Crystals of space group Pc screened by bulk modulus

The search covers 14 crystals of space group Pc. Goal: a bulk modulus of 172.5 GPa, within 4.0 GPa. Each candidate is run separately with PET-MAD-S 1.6 in UPET. The formation energy of every candidate is known from earlier calculations and listed below.

<table>
<tr><th>candidate</th><th>formation energy (eV/atom)</th></tr>
<tr><td>Mg2SiGeN4</td><td>−1.0788</td></tr>
<tr><td>Mg2GeSnN4</td><td>−0.6412</td></tr>
<tr><td>AlGaAsN</td><td>−0.4348</td></tr>
<tr><td>HfTiSe4</td><td>−1.2109</td></tr>
<tr><td>TaNbP2</td><td>−1.0622</td></tr>
<tr><td>ZnPdP4</td><td>−0.2582</td></tr>
<tr><td>TaNbN2</td><td>−1.3344</td></tr>
<tr><td>Mg2SiSnN4</td><td>−0.9049</td></tr>
<tr><td>ZrWS4</td><td>−1.0097</td></tr>
<tr><td>TaNbAs2</td><td>−0.7080</td></tr>
<tr><td>HgPdP4</td><td>−0.0856</td></tr>
<tr><td>Ru2SnSeS2</td><td>−0.4596</td></tr>
<tr><td>Nb2AsN</td><td>−0.6404</td></tr>
<tr><td>Zn2SiGeN4</td><td>−0.6847</td></tr>
</table>

Among crystals of space group Pc, those with a higher formation energy mostly have a lower bulk modulus, according to earlier results. The choice follows that.

Nb2AsN comes first, with a bulk modulus of 140.6 GPa. To bring the value up, the next candidate has a lower formation energy: Mg2SiSnN4 (−0.9049 eV/atom). It returns 147.9 GPa. Too low. A crystal with a lower formation energy comes next: TaNbP2, at −1.0622 eV/atom. It gives 170.4 GPa. Done in three runs: this crystal is the one that was looked for.